I search 14 crystals of space group P6_3mc for a volume per atom of 21.15 Å³, allowing 0.60 Å³. One candidate at a time, I compute the volume per atom with PET-OMat-S in UPET.

The table lists the mean atomic mass, which I already have for all candidates.

| candidate | mean atomic mass (u) |
|---|---|
| Ge3Sn | 84 |
| Sc2BN3 | 24 |
| SiGe | 50 |
| CaCuBi | 104 |
| LiZnSb | 65 |
| VInC2 | 47 |
| ScGa2N3 | 38 |
| AlGa2P3 | 43 |
| SiSn | 73 |
| CuCSN | 30 |
| AlIn3N4 | 53 |
| ScAlAu | 90 |
| NbBC2 | 32 |
| TaC | 96 |

Among crystals of space group P6_3mc, a higher mean atomic mass has mostly gone with a larger volume per atom in earlier results, and this guides my choice. For VInC2, my first candidate, I obtain 14.06 Å³. To bring the value up I need a higher mean atomic mass, so I calculate Ge3Sn (84 u) and find 27.08 Å³. I draw a straight line through the last two results. It meets the target at a mean atomic mass near 67 u, so I take LiZnSb, with 65 u, and get 20.74 Å³. This is the crystal I was looking for, found after three runs.